SiC (P3m1): solving for the biaxial strain in the (10-10) plane at a wanted volume per atom

Calculations with r2SCAN in VASP 6.6.1 were used to find the biaxial strain in the (10-10) plane at which the volume per atom of SiC (P3m1) is 10.51 Å³, within 0.01 Å³. There are no runs outside 0, +0.5, +1 and +1.5 %, so intermediate settings cannot be checked.

I began at 0 % and got 10.32 Å³. The last value is too low, and stretching a crystal usually gives it more volume. The next setting is therefore +0.5 %, with a result of 10.41 Å³.

Fitting a line through the last two results puts the target near +1.06 %. I ran the nearest setting, +1 %: 10.50 Å³. This meets the target within the tolerance. Total: three runs.